This search covers 15 crystals of four elements. The aim is a transverse speed of sound of 2.24 km/s, with a tolerance of 0.10 km/s, and the transverse speed of sound is computed with MACE-MPA-0 in MACE 0.3.16 for one candidate at a time. Below are the values of mean nearest-neighbour distance for all candidates, as obtained in earlier calculations.

```json
[
  {"candidate": "Mg6TeSe3S2", "structure": "P3m1", "mean nearest-neighbour distance (Å)": 2.5595},
  {"candidate": "HfTa2V2C5", "structure": "Imm2", "mean nearest-neighbour distance (Å)": 2.1658},
  {"candidate": "SnPb2TeS2", "structure": "C2/c", "mean nearest-neighbour distance (Å)": 2.9727},
  {"candidate": "ZrTiMo2N4", "structure": "P3m1", "mean nearest-neighbour distance (Å)": 2.1746},
  {"candidate": "SrCaGe2O6", "structure": "Pmma", "mean nearest-neighbour distance (Å)": 2.0591},
  {"candidate": "GaIn5As3P3", "structure": "Cm", "mean nearest-neighbour distance (Å)": 2.5497},
  {"candidate": "Ti4CrAlN2", "structure": "P-6m2", "mean nearest-neighbour distance (Å)": 2.2538},
  {"candidate": "CdCuSeS", "structure": "Pmm2", "mean nearest-neighbour distance (Å)": 2.3903},
  {"candidate": "Fe2NiCuPt4", "structure": "Pmma", "mean nearest-neighbour distance (Å)": 2.6590},
  {"candidate": "HfSiSn2O8", "structure": "C2/m", "mean nearest-neighbour distance (Å)": 1.9189},
  {"candidate": "AlGa4Sb2As3", "structure": "Cm", "mean nearest-neighbour distance (Å)": 2.5272},
  {"candidate": "LiLaRu2O6", "structure": "Imm2", "mean nearest-neighbour distance (Å)": 2.0551},
  {"candidate": "CaCd2C3N6", "structure": "C2/m", "mean nearest-neighbour distance (Å)": 1.5343},
  {"candidate": "TiAlGa2O6", "structure": "R3", "mean nearest-neighbour distance (Å)": 1.9297},
  {"candidate": "Al3InSb3As", "structure": "R3m", "mean nearest-neighbour distance (Å)": 2.6084}
]
```

A useful guide comes from earlier results for crystals of four elements: where the mean nearest-neighbour distance is larger, the transverse speed of sound is mostly lower. The search begins with AlGa4Sb2As3, with a transverse speed of sound of 2.40 km/s. That is too high, so the next candidate should have a larger mean nearest-neighbour distance. We chose Mg6TeSe3S2, whose mean nearest-neighbour distance is 2.5595 Å, and it gives 2.37 km/s. Too high. We therefore moved to a larger mean nearest-neighbour distance and took Al3InSb3As, with 2.6084 Å. It yields 2.30 km/s. This is within the tolerance, so this crystal is the one sought.